# Finding the strain along [100] under uniaxial stress that gives ZnAgPt6 (P4/mmm) a chosen transverse strain

Our target is a transverse strain of 0.435 % for ZnAgPt6 (P4/mmm), with a tolerance of 0.040 %. The setting we vary is the strain along [100] under uniaxial stress, and each run uses PET-OMAD-S in UPET. Calculations are available only at the following settings: -1, -0.5, +0.5 and +1 %.

The first run, at +1 %, gives -0.410 %. The current value is too low. Since a crystal that is stretched in one direction usually shrinks across it, the next setting has to lie on the side that corrects this, which is +0.5 %. It gives -0.207 %. Drawing a straight line through the last two results, we expect the target near -1.08 %. We run the closest available setting, -1 %, and get 0.424 %. The result is within the tolerance, which ends the search.